# Search for a prescribed density among crystals that contain gallium

This search identifies, among 14 crystals that contain gallium, a crystal whose density equals 6.42 g/cm³ within 0.20 g/cm³, calculating one candidate at a time (vdW-DF-C09, SIESTA).

Known values of mean atomic mass for all candidates are given below.

```json
[
  {"candidate": "Ga2O3", "structure": "P3_121", "mean atomic mass (u)": 37.5},
  {"candidate": "Lu2GaInO6", "structure": "P-3m1", "mean atomic mass (u)": 63.0},
  {"candidate": "GaAgTe2", "structure": "I-42d", "mean atomic mass (u)": 108.2},
  {"candidate": "GaAs", "structure": "wurtzite", "mean atomic mass (u)": 72.3},
  {"candidate": "Ga2In2TeSe3", "structure": "Fmm2", "mean atomic mass (u)": 91.7},
  {"candidate": "GaHgSe2", "structure": "R-3m", "mean atomic mass (u)": 107.1},
  {"candidate": "GaS", "structure": "R-3m", "mean atomic mass (u)": 50.9},
  {"candidate": "GaSe", "structure": "P6_3/mmc", "mean atomic mass (u)": 74.3},
  {"candidate": "GaSb3Te5Se", "structure": "Pm", "mean atomic mass (u)": 115.2},
  {"candidate": "SrGaGeH", "structure": "P3m1", "mean atomic mass (u)": 57.7},
  {"candidate": "ScGaCu2O4", "structure": "P-3m1", "mean atomic mass (u)": 38.2},
  {"candidate": "GaSbTe3", "structure": "R3m", "mean atomic mass (u)": 114.9},
  {"candidate": "Mg10GaBi", "structure": "C2", "mean atomic mass (u)": 43.5},
  {"candidate": "GaTe", "structure": "P6_3mc", "mean atomic mass (u)": 98.7}
]
```

For crystals that contain gallium, earlier results link a higher mean atomic mass mostly to a higher density. This guides the selection.

The calculation begins with GaAs and yields 5.14 g/cm³.

Too low. A higher mean atomic mass is needed, so GaTe (mean atomic mass 98.7 u) is calculated, giving 5.39 g/cm³.

The value is too low. GaSbTe3, with a higher mean atomic mass (114.9 u), gives 6.55 g/cm³.

This crystal meets the target of 6.42 g/cm³, ending the search after three runs.